# Locating the pressure at which CdPbTe2 (I4/mcm) reaches a set lattice parameter c

At which pressure does the lattice parameter c of CdPbTe2 (I4/mcm) reach 7.330 Å, within 0.009 Å? We answer this with r2SCAN calculations in VASP 6.6.1. Only the settings 0, 1.5, 3 and 4.5 GPa can be computed, and the search is restricted to them.

A first run at 0 GPa yields 7.463 Å.

The value so far is too high. Since pressure usually shortens the lattice parameters, the next run moves to 1.5 GPa. It gives 7.394 Å.

A linear estimate from the last two runs puts the target near 2.9 GPa. We run at 3 GPa, the closest available setting, and obtain 7.331 Å.

With this, the target is met and the search is complete.